**Candidates among crystals of space group R3c for a wanted Young's modulus**

The target was a Young's modulus of 184.5 GPa, within 9.0 GPa. The candidates were 8 crystals of space group R3c. I calculated one at a time, with SevenNet-l3i5+D3(BJ) in SevenNet 0.13.0. The table lists the formation energy of every candidate. These values come from earlier calculations.

```
candidate  formation energy (eV/atom)
GaInS3                         -0.632
ScAlO3                         -3.327
ScInO3                         -2.608
NaNbO3                         -2.457
Na3AsSe3                       -0.832
ZrZnO3                         -2.538
MgSiO3                         -2.715
LiTaO3                         -2.756
```

I chose by formation energy. In earlier results for crystals of space group R3c, crystals with a higher formation energy mostly have a lower Young's modulus.

1. First up was ZrZnO3. The result was 158.7 GPa.
2. That is too low, so I picked a crystal with a lower formation energy: LiTaO3, at -2.756 eV/atom. It gave 183.2 GPa.

That matches 184.5 GPa within the tolerance. This is the one. It took two runs.